# Looking through crystals that contain iodine for a target minimum direct gap

The goal here is to find, among 12 crystals that contain iodine, a crystal with a minimum direct gap of 0.5 eV, within 0.1 eV. Each candidate is calculated separately with PBE in SIESTA. The structures used here come from an earlier relaxation with PBEsol, not with the method of the present calculations.

We already have the mean atomic mass for all candidates, as listed below.

```json
[
  {"candidate": "Na6ICl5", "structure": "Cmmm", "mean atomic mass (u)": 36.84},
  {"candidate": "K2ScCuI6", "structure": "Fm-3m", "mean atomic mass (u)": 94.81},
  {"candidate": "Rb2TeI3Cl3", "structure": "R3m", "mean atomic mass (u)": 87.29},
  {"candidate": "NaAg2IBr2", "structure": "P3m1", "mean atomic mass (u)": 87.57},
  {"candidate": "Cu5AuI6", "structure": "P3m1", "mean atomic mass (u)": 106.34},
  {"candidate": "Na3Li3I2Cl4", "structure": "P2/m", "mean atomic mass (u)": 40.45},
  {"candidate": "K2LuCuI6", "structure": "Fm-3m", "mean atomic mass (u)": 107.81},
  {"candidate": "Rb2SeI3Cl3", "structure": "R3m", "mean atomic mass (u)": 81.88},
  {"candidate": "TlAu3IN", "structure": "P3m1", "mean atomic mass (u)": 156.03},
  {"candidate": "PtI2", "structure": "P2_1/c", "mean atomic mass (u)": 149.63},
  {"candidate": "BaSrPI", "structure": "R3m", "mean atomic mass (u)": 95.71},
  {"candidate": "CuAgI2", "structure": "P3m1", "mean atomic mass (u)": 106.30}
]
```

Among crystals that contain iodine, earlier results suggest that the minimum direct gap is mostly smaller when the mean atomic mass is higher. The search makes use of this trend.

We begin with Na3Li3I2Cl4. Its minimum direct gap comes out as 3.1 eV. Since the result is above the target, we look for a higher mean atomic mass. K2LuCuI6, at 107.81 u, gives 2.0 eV. That is too high. Moving to a higher mean atomic mass, we take TlAu3IN, whose mean atomic mass is 156.03 u. Its result is 0.5 eV. TlAu3IN meets the target with 0.5 eV, after three runs.